Using HSE06@PBE in GPAW, we calculate the ionisation energy of 11 films that contain nitrogen one at a time until one reaches 5.445 eV, within 0.100 eV. Structural relaxation had been carried out beforehand with PBEsol, and these structures were used without change.

For each candidate, the table below lists the band gap obtained in earlier calculations.

```
candidate	crystal structure	film	band gap (eV)
AlB3PN3(010)	Cm	5.6 Å	2.938
Ca3BN3(110)	P4/mmm	7.5 Å	1.809
BN(10-10)	wurtzite	13.2 Å	5.308
Li2SnN2(10-11)	P-3m1	10.0 Å	1.893
B2PN(11-20)	P3m1	8.6 Å	1.640
Ta3N5(001)	Cmcm	15.4 Å	2.414
SiGeN2O(001)	P2_1	14.4 Å	4.230
AlGaInN3(100)	P2_1	9.8 Å	2.570
NbNO(100)	I4_1md	3.9 Å	3.289
LiMgN(101)	P4_2/mmc	5.8 Å	2.089
B10As2P3N5(11-20)	–	7 Å, As at the surface	1.119
```

Among films that contain nitrogen, a larger band gap has mostly gone together with a higher ionisation energy in earlier results, and the search makes use of this.

A first calculation on AlB3PN3(010) yields 6.130 eV. Since the value is too high, we move to a crystal with a smaller band gap, namely Ta3N5(001) at 2.414 eV. Its result is 5.381 eV. This crystal is therefore the one being looked for, and the search stops.